The share of Zr replaced by Hf that gives ZrO2 (P2_1/c) a chosen band gap

The target is a band gap of 3.85 eV for ZrO2 (P2_1/c), within 0.03 eV. The setting to vary is share of Zr replaced by Hf. Each run uses PBEsol in VASP. A separate method was used for the structures. They were relaxed with PBE first. The settings at which a calculation may be performed are restricted to 0, 25, 50, 75 and 100 %.

At 75 %, the first run yields 3.77 eV. The result falls short of the target. A second run is needed to find the direction. At 25 % the value is 3.61 eV.

A straight line through the last two runs reaches the target at about 100 %. The nearest available setting is 100 %. It gives 3.90 eV. No setting meets the target of 3.85 eV. The target lies between the results for 75 % and 100 %. These two settings are neighbours. Neither result is within the tolerance. The closest is 100 %, at 3.90 eV. A straight line between the two results reaches 3.85 eV at about 90 %.